**A search among crystals that contain manganese for a prescribed minimum direct gap**

Which of 16 crystals that contain manganese has a minimum direct gap of 2.70 eV (tolerance 0.08 eV)? Candidates are evaluated sequentially with PBEsol in VASP.

The following table lists the known mean atomic mass of each candidate.

```
candidate         mean atomic mass (u)
CaMnO3 (R-3)                     28.60
MnZnO3 (R32)                     33.66
KMnSb (P4/nmm)                   71.93
MgMnO2 (P2_1/m)                  27.81
TiMnRhGe (F-43m)                 69.59
TiMnAlPt (F-43m)                 81.22
BaMnAsF (P4/nmm)                 71.55
TiMnO3 (R3c)                     30.16
KMnBi (P4/nmm)                  101.01
Mn2CuBiSe4 (Cm)                  87.29
LiMnF3 (R-3)                     23.77
MnGeO3 (R-3)                     35.11
Mn2CuSbSe4 (Cm)                  76.38
MnCdGeO4 (Imma)                  43.42
Mn2SO (P-4m2)                    39.48
MnF2 (P4_2/mnm)                  30.98
```

Among crystals that contain manganese, previous calculations indicate that those with a higher mean atomic mass mostly have a smaller minimum direct gap, which is used to select the next candidate.

1. The search starts with BaMnAsF: 0.57 eV.
2. The last value lies below the target. Moving to a lower mean atomic mass, MgMnO2 (27.81 u) is calculated, and 1.26 eV is obtained.
3. The result is too low. Next is a crystal with a lower mean atomic mass: LiMnF3, with 23.77 u. It gives 2.73 eV.

This crystal meets the criterion. The search ends after three runs.